For ZrTiN2 (P4/mmm), the maximum zone-centre phonon frequency without LO shift should reach 562 cm⁻¹, within 2 cm⁻¹. The task is to find the pressure at which this happens. Each run is a PBE calculation in VASP. The calculations can only be done at 0, 2, 4 and 8 GPa.

I started at 4 GPa. This gives 570 cm⁻¹. The result is above the target. With only one run, the direction is not yet known. A second run at 8 GPa gives 585 cm⁻¹. Following a straight line through the last two points, the target lies near 1.9 GPa. The next run is therefore at 2 GPa. It gives 562 cm⁻¹. This value is close enough to 562 cm⁻¹. No further runs are needed.